I wanted to find the biaxial strain in the (10-10) plane at which the minimum optical phonon frequency of CoPtO2 (R-3m) reaches 155.6 cm⁻¹, within 0.9 cm⁻¹, using PBEsol calculations in the unnamed plane-wave code. Only the settings -1.5, 0, +1.5 and +3 % are open to me for calculations.

I started at +3 % and obtained 153.4 cm⁻¹.

I started at the end of the available range and got a value that was too low. That leaves only the settings on one side, and I continued with 0 %, which gave 161.8 cm⁻¹.

Since 0 % and +3 % bracket the target, I tried +1.5 %, between them, and got 157.9 cm⁻¹.

This search stops without a setting that meets the tolerance. The target of 155.6 cm⁻¹ falls between the results of the adjacent settings +1.5 % and +3 %, and neither is close enough. The best available is +3 %, which gave 153.4 cm⁻¹. A linear estimate between them places the target at about +2.3 %.